Search over biaxial strain in the (0001) plane for a chosen strain normal to the plane of YFe3 (R-3m)

The task is to find the biaxial strain in the (0001) plane at which YFe3 (R-3m) has a strain normal to the plane of 0.87 %, to within 0.10 %. I use PET-OMat-S in UPET for the runs. Runs are possible at -2, -1, +1 and +2 %, and at no settings outside this list.

At +1 %, the first calculation yields -0.63 %.

So far the result has been too low. A crystal that is stretched in a plane usually gets thinner across it, which is why I chose -1 % for the next run. The result was 0.65 %.

The change helped but not enough. Going on to -2 %, I get 1.13 %.

The search ends without a match. The target of 0.87 % lies between the results for -2 % and -1 %, two neighbouring settings, but neither result is within the tolerance. The closest is -1 %, with 0.65 %. A straight line between the two results reaches the target at about -1.5 %.